This entry tracks a search over biaxial strain in the (001) plane for CoNiCu2 (P4mm). The target is a volume per atom of 10.15 Å³ within 0.01 Å³, and each run uses LDA in the unnamed code. Available settings for the runs: -3.6, -2.4, -1.2 and 0 %, and no others.

A first run is made at −2.4 % and gives 10.26 Å³. Because stretching a crystal usually gives it more volume, a value that is too high means stepping toward −3.6 %. Result: 10.15 Å³. This meets the tolerance. Search finished.